# Tuning the minimum direct gap of Mg3H4O5 (P-3m1) by strain along [1-100] under uniaxial stress

We ask at which strain along [1-100] under uniaxial stress the minimum direct gap of Mg3H4O5 (P-3m1) reaches 4.070 eV, within 0.008 eV, and answer with PBE+D3(BJ) calculations in VASP. Runs are available at 0, +0.8, +1.6 and +2.4 % and at no other setting.

The search begins at 0 %, which gives 4.092 eV. The opening run at the edge of the range returns a value above the target. That leaves settings on one side only, and +1.6 % comes next, with a result of 4.006 eV. Because 0 % and +1.6 % give values on either side of the target, we calculate at +0.8 %, between them. It gives 4.050 eV. No available setting meets the tolerance. The neighbouring settings 0 % and +0.8 % bracket the target of 4.070 eV, yet both miss it. Of the two, +0.8 % comes closest at 4.050 eV. Linear interpolation places the target at about +0.42 %.